Here is our question. At which biaxial strain in the (001) plane does the in-plane stress of Cs2LiSbI6 (Fm-3m) reach 0.34 GPa, within 0.04 GPa? We answer it with PBEsol calculations in the unnamed code. Only the following settings can be chosen for a run: -1.5, -0.75, +0.75 and +1.5 %.

We begin at +0.75 %. The first run gives 0.22 GPa.

The current value is too low. Here the physics helps, since more stretching needs more tensile stress. The next setting is therefore +1.5 %. It gives 0.41 GPa.

Look at +0.75 % and +1.5 %. No other setting lies between them. The target of 0.34 GPa falls between their results. But both results miss the tolerance. So the search ends with +1.5 % as the closest, at 0.41 GPa. Drawing a straight line between the two results gives about +1.22 %.